**Finding a crystal with a given minimum direct gap among crystals of four elements**

The question was which of 14 crystals of four elements had a minimum direct gap of 1.19 eV, within 0.10 eV. We calculated the minimum direct gap one candidate at a time, with PBEsol in SIESTA 5.4.2.

Here is the formation energy for each candidate, as known from earlier calculations.

```
candidate           formation energy (eV/atom)
GaAuSiSe4 (I-4)                         -0.320
HfSiGeO6 (P1)                           -2.528
CaZnCdO3 (P3m1)                         -1.818
ZnCdSiO4 (Pmc2_1)                       -1.867
SrLa2SnO6 (P2_1/c)                      -2.794
V2ZnCdO7 (C2)                           -2.106
YAuSO (P3m1)                            -1.375
YSc5GaN7 (Cm)                           -2.000
Cs2AgSbBr6 (Fm-3m)                      -1.362
Lu2YScO6 (R32)                          -3.478
LaLu2YO6 (R32)                          -3.541
Sc2GeTe3Se (Imm2)                       -0.929
Si2GeSnO8 (P3m1)                        -1.790
Ba2YSbO6 (Fm-3m)                        -2.901
```

We relied on a trend from earlier results for crystals of four elements: a higher formation energy mostly came with a smaller minimum direct gap. We picked LaLu2YO6 to start with, and it came out at 3.35 eV. Since the result was above the target, we moved to a higher formation energy and took ZnCdSiO4 (-1.867 eV/atom), which gave 1.62 eV. We drew a straight line through the last two points, which hit the target at a formation energy of about -1.451 eV/atom. The closest remaining candidate was YAuSO (-1.375 eV/atom), and it came out at 1.20 eV. So this was the crystal we had been looking for.